Tuning GeO2 (rutile) to a chosen lattice thermal conductivity at 300 K by varying the pressure

This search asks which pressure gives GeO2 (rutile) a lattice thermal conductivity at 300 K of 47.61 W/(m K), within 0.40 W/(m K). The calculations are done with PET-OMAD-S+D3(BJ) in UPET 0.3.1. Runs can be done at 0, 2, 4 and 8 GPa, but not at any setting in between or beyond.

Our starting point is 0 GPa, which gives 45.08 W/(m K). The first run used the setting at one end of the range, and its value came out too low. That leaves only settings on one side, so the next run uses 4 GPa. It gives 49.96 W/(m K).

A linear estimate from the last two runs points to about 2.1 GPa. We use 2 GPa, the nearest setting we can run, and obtain 47.61 W/(m K). This lies within the tolerance, and we stop here after three runs.

The table below lists every run described above, in the order in which they were made.

\begin{tabular}{lr}
\hline
pressure (GPa) & lattice thermal conductivity at 300 K (W/(m K)) \\
\hline
0 & 45.08 \\
4 & 49.96 \\
2 & 47.61 \\
\hline
\end{tabular}